At what biaxial strain in the (001) plane does the density of SiGeO4 (P2_1) come to 3.194 g/cm³, within 0.004 g/cm³? To find out, we ran PBEsol calculations in Quantum ESPRESSO 7.5 at several settings. Because runs can only be done at -1.5, -1, -0.5 and 0 %, the question has to be settled at one of these settings.

At 0 %, the first calculation yields 3.102 g/cm³. Our current value is too low. Physics points the way here: stretching a crystal usually lowers its density. Following that, we moved to -0.5 % and obtained 3.132 g/cm³. The linear estimate from the last two runs is about -1.53 %. The closest setting we can use is -1.5 %, which yields 3.191 g/cm³. This lies within the tolerance of the target, so the search ends here, after three runs.